## Finding the biaxial strain in the (001) plane that gives CuSbS2 (Pnma) a target mean nearest-neighbour distance

The target is a mean nearest-neighbour distance of 2.334 Å for CuSbS2 (Pnma), with a tolerance of 0.001 Å. We vary the biaxial strain in the (001) plane and compute each setting with MACE-MPA-0+D3(BJ) in MACE 0.3.16. The setup permits runs at -0.8, 0, +0.8 and +1.6 %. No intermediate or further settings enter the calculation.

We start at +0.8 % and obtain 2.331 Å.

So far the value is too low. We know that stretching a crystal usually moves its atoms apart. The next run therefore uses +1.6 % and returns 2.334 Å. That meets the tolerance, so no further run is needed.